Among 11 crystals that contain carbon, I searched for one with a longitudinal speed of sound of 11.6 km/s, to within 0.2 km/s, calculating candidates one by one with MACE-MPA-0 in MACE 0.3.16.

For each candidate the table gives the known mean atomic mass.

| candidate | structure | mean atomic mass (u) |
|---|---|---|
| TiCrAlC | P-6m2 | 34.7 |
| TiVC2 | P4/mmm | 30.7 |
| Ta2Si3C5 | R3m | 50.6 |
| Ti7NbC4 | R3m | 39.7 |
| YRe2GeC | Cmcm | 109.2 |
| Si5CN8 | R-3m | 18.9 |
| TaNb2CN2 | P-6m2 | 67.8 |
| ZrHf4C4N | R3m | 86.7 |
| CrC | WC type | 32.0 |
| TiNbAlC | P-6m2 | 44.9 |
| Nb2CrCN2 | P-3m1 | 46.3 |

The choice is guided by earlier results for crystals that contain carbon, where a higher mean atomic mass has mostly come with a lower longitudinal speed of sound.

1. The first run, on TiNbAlC, gives 7.2 km/s.
2. Too low, so I move to a lower mean atomic mass and pick Si5CN8 (18.9 u). The result is 11.7 km/s.

This crystal meets the target within the tolerance, and I stopped after two runs.